At which biaxial strain in the (010) plane does the in-plane stress of MgZn2O3 (Cmc2_1) come to 2.880 GPa, within 0.300 GPa? Runs with rigid-ion Morse in LAMMPS were made to find out. The set of settings was fixed in advance at -2, -1, +1 and +2 %, so runs could be made at these values only.

A first run at -1 % gave -1.354 GPa. The result up to this point was too low, and more stretching needs more tensile stress. The search therefore went on with +1 %, which gave 1.448 GPa. A straight line through the last two runs reached the target at about +2.0 %. The nearest setting available, +2 %, gave 2.922 GPa. That met the target of 2.880 GPa within the tolerance, so the search stopped.